Which of 13 crystals that contain magnesium has a shear modulus of 31.8 GPa within 3.0 GPa is determined by SevenNet-l3i5+D3(BJ) calculations in SevenNet 0.13.0, one candidate at a time. Earlier calculations provide the mean nearest-neighbour distances below for the candidates.

| candidate | structure | mean nearest-neighbour distance (Å) |
|---|---|---|
| Mg3Ti2ZnSi2O12 | P1 | 1.7820 |
| MgHfTiO5 | C2/m | 1.9470 |
| Mg4Ti2SiGeO12 | R3 | 1.8867 |
| Mg6Zn4CdHgO12 | P1 | 1.9969 |
| Mg3Sb2 | P-3m1 | 2.8584 |
| MgZnH4O4 | C2/m | 1.1993 |
| Mg7ZnTeSeS6 | Cm | 2.4430 |
| MgHgS2 | P3m1 | 2.4727 |
| Mg7Se2S5 | I-4m2 | 2.4594 |
| MgHgTeSe | R3m | 2.6585 |
| MgCd2HgSe4 | Cm | 2.6149 |
| MgZn3CdO5 | R3m | 1.9997 |
| Mg4SiGe3N8 | P1 | 1.8789 |

Earlier results for crystals that contain magnesium show that those with a larger mean nearest-neighbour distance mostly have a lower shear modulus, which guides the choice. First, Mg7ZnTeSeS6 is calculated: 16.1 GPa. This is too low, so a crystal with a smaller mean nearest-neighbour distance is next: MgZn3CdO5, at 1.9997 Å. It gives 31.3 GPa. The result meets the target of 31.8 GPa within tolerance, and the search ends with this crystal after two runs.